The task is to find the biaxial strain in the (001) plane at which ScInN2 (C2/m) has a mean nearest-neighbour distance of 2.259 Å, to within 0.002 Å. The calculations use PBEsol in VASP. The choice of settings is limited to -2, -1, 0, +1 and +2 %.

Starting at 0 % gives 2.247 Å. So far the result is too low. We know that stretching a crystal usually moves its atoms apart. This points to +1 % as the next setting, which gives 2.258 Å. This falls within the tolerance. The search is complete after two runs.